Matching a wanted maximum zone-centre phonon frequency without LO shift within crystals of three elements

This search looks among 14 crystals of three elements for one whose maximum zone-centre phonon frequency without LO shift is 87.79 cm⁻¹ within 20.00 cm⁻¹, calculating candidates one by one with PBEsol in VASP.

Earlier calculations provide the mean nearest-neighbour distance for every candidate, as summarised below.

| candidate | structure | mean nearest-neighbour distance (Å) |
|---|---|---|
| Sc2CuSn | F-43m | 2.928 |
| Al2BAs3 | P3m1 | 2.267 |
| YFeO3 | cubic perovskite | 2.016 |
| RbAuBr4 | P2_1/c | 2.618 |
| In3Sb2As | I-4m2 | 2.743 |
| InTlI2 | P4/mmm | 3.563 |
| GaIn3N4 | R-3m | 2.258 |
| HfSnTe4 | I-4 | 2.735 |
| Na6ICl5 | Cmmm | 2.796 |
| Cr2SeS | P3m1 | 2.378 |
| NaAlS2 | I4_1/amd | 2.369 |
| CaTiO3 | P4mm | 1.975 |
| NaScSe2 | R-3m | 2.766 |
| Si3SnC4 | Pmm2 | 1.917 |

Previous results for crystals of three elements suggest that their maximum zone-centre phonon frequency without LO shift mostly falls as the mean nearest-neighbour distance rises, being lower where the mean nearest-neighbour distance is larger. This relation guided which candidates were tried.

The first candidate is CaTiO3, whose maximum zone-centre phonon frequency without LO shift comes out as 651.73 cm⁻¹. The value exceeds the target, so the next candidate has a larger mean nearest-neighbour distance. This is Sc2CuSn, with 2.928 Å, and it gives 199.12 cm⁻¹. With the result too high, the search moves to InTlI2, whose mean nearest-neighbour distance of 3.563 Å is larger, and obtains 82.73 cm⁻¹. The search thus ends with this crystal as the one that was sought.